Search among crystals of space group P2 for a target density

Of 13 crystals of space group P2, which reaches a density of 12.02 g/cm³, within 0.30 g/cm³? Calculations with r2SCAN in the unnamed plane-wave code answer this, one candidate at a time.

The following table gives the known mean atomic mass of each candidate.

| candidate | mean atomic mass (u) |
|---|---|
| HfSiSn2O8 | 47.67 |
| YScTa2O8 | 51.98 |
| TaNbBi2O8 | 68.32 |
| Zr2HfSi3O12 | 35.40 |
| LuTa2InO8 | 64.97 |
| TiVSi2Ge2 | 50.04 |
| Al2Ga2Sb2PN | 60.24 |
| Ta3Mo3CN5 | 76.06 |
| TaNbIn2O8 | 52.62 |
| TiSiO4 | 23.32 |
| Ta3Mo3C4N2 | 75.56 |
| SiGeSn2O8 | 38.84 |
| Hf2TiSnO8 | 54.30 |

Within crystals of space group P2, earlier results show mean atomic mass and density mostly rising together, a higher mean atomic mass with a higher density. This guides the search.

1. The first candidate is YScTa2O8, with a density of 7.09 g/cm³.
2. The value falls short of the target, so the next candidate has a higher mean atomic mass. Ta3Mo3CN5, at 76.06 u, gives 12.04 g/cm³.

This is within the tolerance, and the search stops at this crystal after two runs.